## Finding the strain along [010] under uniaxial stress that gives ZrPtS4 (P2/m) a chosen density

For ZrPtS4 (P2/m), we search for the strain along [010] under uniaxial stress that brings the density to 5.959 g/cm³, allowing a deviation of 0.006 g/cm³. All runs use PBE+D3(BJ) in GPAW 26.7.0. Only the following settings are available for runs: -4.5, -3, -1.5 and 0 %.

A first calculation at −1.5 % yields 5.877 g/cm³. At this stage the value is too low. Physics helps with the next step: stretching a crystal usually lowers its density. We therefore choose −4.5 %, which gives 5.955 g/cm³. We have reached the target of 5.959 g/cm³ within the tolerance, which ends the search.